At which biaxial strain in the (110) plane does the mean nearest-neighbour distance of Al2PN (P-4m2) reach 2.103 Å, within 0.001 Å? Calculations with PBE in SIESTA answer this. The data set covers 0, +0.8, +1.6 and +2.4 % and no other settings.

The search begins at +0.8 %, with a result of 2.091 Å.
The last value was too low. It is known that stretching a crystal usually moves its atoms apart. The next run therefore uses +1.6 %, and the result is 2.097 Å.
A straight line through the last two runs reaches the target at about +2.40 %. The nearest available setting is +2.4 %. It gives 2.103 Å.
This is within the tolerance. The search ends here.

Below is the full list of runs, in the order they were made.

| strain (%) | mean nearest-neighbour distance (Å) |
|---|---|
| 0.8 | 2.091 |
| 1.6 | 2.097 |
| 2.4 | 2.103 |